Calculations with PET-OMat-S in UPET 0.3.1 determine at which biaxial strain in the (001) plane the density of Al2Ga2BiAs3 (Pm) comes to 5.10 g/cm³ within 0.02 g/cm³. The available settings are limited to -1.5, 0, +1.5 and +3 %.

At 0 %, the first calculation yields 5.00 g/cm³. The current value is too low. Since stretching a crystal usually lowers its density, the next run uses -1.5 % and gives 5.11 g/cm³. We reach the target at -1.5 % with 5.11 g/cm³, using two runs altogether.